WSe2 (P6_3/mmc), minimum direct gap. Want 1.221 eV, within 0.020 eV. Will scan biaxial strain in the (0001) plane. PBE calculations in Quantum ESPRESSO 7.5. Crystal structures: relaxed with PBE+D3(BJ) first. The values here were calculated on those. We can compute at 0, +1.5, +3 and +4.5 % and at no other settings.

First calculation at 0 % gives 1.561 eV.

The first run used the setting at one end of the range. Its value was too high. Only settings on one side are left, so +3 % is next. It gives 1.225 eV.

The result is within the tolerance. The search is finished after two runs.